The goal is a band gap of 2.004 eV, to within 0.100 eV, among 13 crystals of three elements. Candidates are calculated one after another with TPSS in VASP 6.6.1. All crystal structures had been relaxed with PBEsol before these calculations. The mean atomic mass of each candidate, known beforehand, is listed below.

```
candidate  structure  mean atomic mass (u)
Sc2AlN3        P-3m1                  26.5
Pt6Si2Ge       P-62m                 144.4
TiSi5N8          I-4                  21.5
FeCo3Si4          R3                  43.1
TaSi4C5          R3m                  35.3
ZrTaN2        P4/mmm                  75.0
AlGa2N3       P6_3mc                  34.7
SrSO3         P2_1/m                  33.5
HfTiO4          Pnc2                  48.4
MgCd3Te4       P-4m2                 109.0
Ge3SnTe4          Cm                 105.9
Ga2GeTe4       I-4m2                 103.2
TiPb2C3         P3m1                  83.0
```

Guide for the choice: in earlier results for crystals of three elements, the band gap was mostly smaller where the mean atomic mass was higher.

Starting with TaSi4C5, the band gap comes out at 0.000 eV. The result is below the target. We move to a lower mean atomic mass and take TiSi5N8 (21.5 u), which gives 2.844 eV. A straight line through the last two results puts the target at a mean atomic mass of about 25.6 u. Nearest among the rest is Sc2AlN3 (26.5 u), which gives 0.388 eV. After three runs, the search ends without a match. The results so far and the search rule place the wanted mean atomic mass between 21.5 u and 26.5 u, but none of the untried candidates falls in that range. The closest result was that of TiSi5N8, at 2.844 eV.